Find the share of S replaced by Se at which WMoS4 (single layer) has a lattice parameter b of 5.541 Å, within 0.010 Å. The runs use MACE-MPA-0 in MACE 0.3.16. The available settings are limited to 0, 25, 50, 75 and 100 %.

At 50 %, the first run gives 5.647 Å.

One run above the target fixes no direction, so a second is made at 100 %, giving 5.787 Å.

The last step led away from the target. At 25 %, the other side, the result is 5.583 Å.

A linear estimate gives about 10 %. The nearest setting that can be run is 0 %. It gives 5.544 Å.

The result meets the target 5.541 Å within the tolerance, so no further run is needed.